## A search over the biaxial strain in the (001) plane for a given volume per atom of ZrHf4N5 (I4/mmm)

We wanted to find the biaxial strain in the (001) plane at which the volume per atom of ZrHf4N5 (I4/mmm) came to 11.416 Å³, within 0.040 Å³, and answered this with r2SCAN calculations in VASP. Only -2, -1, 0, +1 and +2 % were open to calculation, so the answer had to be chosen from among these values.

The first run, at 0 %, gave 11.597 Å³.

At this stage the value was too high. It is known that stretching a crystal usually gives it more volume. The search therefore continued with -1 %, and the result was 11.418 Å³.

This was within the tolerance of the target, and the search ended after two runs.